# Searching among point defects in crystals that contain sulfur for a wanted change in volume per atom

We search 10 point defects in crystals that contain sulfur for a change in volume per atom of 2.80 %, within 0.10 %, running PBE+D3(BJ) in VASP 6.6.1 for one candidate at a time.

The table below lists the distance to the site's neighbours for each candidate, taken from earlier calculations.

```
candidate,crystal structure,defect,mean distance to neighbours (Å)
Pt2Se3S,P3m1,8.33% I,2.686
MgAl2Se2S2,R-3m,"Cl-doped, −2.4% biaxial strain in the (0001) plane, cell of 28 atoms",2.630
In2SeS,P-6m2,6.25% Cd,2.612
TaW3SeS7,P3m1,14.3% P,2.521
TaWSe2S2,P-6m2,12.5% As,2.597
ZrSnS4,P3m1,12.5% As,2.823
SbSI,Pnma,"Cl-doped, cell of 24 atoms",2.849
TaMo3Se2S6,Pm,8.33% As,2.589
WMoSe2S2,P-6m2,"N-doped, cell of 24 atoms",2.026
YBi2SbS6,Cm,8.33% Br,3.083
```

For point defects in crystals that contain sulfur, earlier results show that the change in volume per atom is mostly larger where the distance to the site's neighbours is larger. We let this guide the search.

1. We start with ZrSnS4 with 12.5% As. Its change in volume per atom comes out as 0.09 %.
2. That's too low, so next is a crystal with a larger distance to the site's neighbours: YBi2SbS6 with 8.33% Br, at 3.083 Å. It gives 2.85 %.

This crystal meets the target, and the search ends after two runs.